I searched 11 crystals of space group Pmm2 that contain nitrogen for a band gap of 1.36 eV within 0.07 eV. The band gap of each candidate was computed individually with HSE06 in VASP 6.6.1. The structures used here had previously been relaxed with r2SCAN.

For all candidates the mean atomic mass is known beforehand, as shown here.

```
candidate,mean atomic mass (u)
TiMoN2,43.0
YSc2InN4,43.7
YSc2AlN4,32.7
Zr3Ti3C2N4,41.4
GaBAsN,42.4
Sc6AlInN8,32.7
YAlIn2N4,50.2
Zr2HfVN4,58.5
Sc3Al2GaN6,28.5
Zr2HfSiN4,55.6
Al4SbAs2N,49.2
```

Earlier results show a tendency among crystals of space group Pmm2 that contain nitrogen: a higher mean atomic mass mostly goes with a smaller band gap. This served as a guide for the choice.

I began with Zr2HfSiN4, which gave 0.00 eV.

This is too low, so I turned to a crystal with a lower mean atomic mass: Zr3Ti3C2N4, whose mean atomic mass is 41.4 u. It gave 0.00 eV.

The value was too low. Sc3Al2GaN6 has a lower mean atomic mass (28.5 u) and gave 2.08 eV.

As the result was above the target, the next candidate needed a higher mean atomic mass. YSc2AlN4, with 32.7 u, gave 1.39 eV.

This crystal is the one that was sought, and the search ended after four runs.